**Tuning the density of Cd2SiGeP4 (I-4) by share of P replaced by As**

This exercise finds the share of P replaced by As giving Cd2SiGeP4 (I-4) a density of 5.1 g/cm³, within 0.1 g/cm³. All runs are r2SCAN calculations in the unnamed plane-wave code. Only the settings 0, 25, 50, 75 and 100 % are available for runs.

The first run, at 25 %, gives 4.6 g/cm³. Since the value is too low and the direction is unknown, we try 75 %. This gives 5.1 g/cm³. The result lies within the tolerance, and the target of 5.1 g/cm³ is met after two runs.